Point defects in crystals that contain silver: selecting by defect formation energy

We search 10 point defects in crystals that contain silver for a defect formation energy of 1.546 eV, within 0.090 eV. The calculations use PBE in VASP 6.6.1. One candidate is done at a time.

Each candidate has a known maximum shift of a host atom from earlier work. The values are these:

| candidate | crystal structure | defect | max. shift of a host atom (Å) |
|---|---|---|---|
| Ag5Pb2O6 | P-31m | O vacancy, cell of 25 atoms | 0.40 |
| CaAg2P2 | I4/mmm | Ag vacancy, cell of 24 atoms | 0.14 |
| CaAgP | P-62m | Ca interstitial, cell of 28 atoms | 1.40 |
| CuAgAs2S2 | Pmn2_1 | Cu-on-S antisite (next to 3 Ag and 1 As), cell of 24 atoms | 0.59 |
| Cu5Ag3O4 | P2/m | Ag vacancy (site 2 of 3), cell of 23 atoms | 0.18 |
| GaAgO2 | P6_3/mmc | Ga interstitial, cell of 33 atoms | 1.41 |
| CoAgAs4 | P2_1/c | Co vacancy, cell of 23 atoms | 1.66 |
| AlNiCuAg | F-43m | Cu vacancy, cell of 31 atoms | 0.29 |
| ScAgS2 | R3m | S vacancy (4-fold site), cell of 27 atoms | 1.88 |
| Ag2PdO2 | Immm | Ag-on-Pd antisite, cell of 35 atoms | 0.33 |

For point defects in crystals that contain silver, a larger maximum shift of a host atom mostly goes with a higher defect formation energy. We use this to pick the next candidate.

The search begins with the Cu vacancy in AlNiCuAg, whose defect formation energy is 0.524 eV. Too low. Next comes a crystal with a larger maximum shift of a host atom, the Cu-on-S antisite in CuAgAs2S2 (0.59 Å). Result: 2.029 eV. Linear estimate from the last two results: a maximum shift of a host atom of about 0.49 Å. The nearest remaining candidate is the O vacancy in Ag5Pb2O6 (0.40 Å). Result: 1.796 eV. The result is above the target. So the next pick is the Ag-on-Pd antisite in Ag2PdO2, with a smaller maximum shift of a host atom of 0.33 Å. It gives 0.781 eV. Summary of the search. Expected range of the maximum shift of a host atom: 0.33 Å to 0.40 Å. Untried candidates in that range: none. Closest result: the O vacancy in Ag5Pb2O6, with 1.796 eV. The search ends without finding the wanted crystal.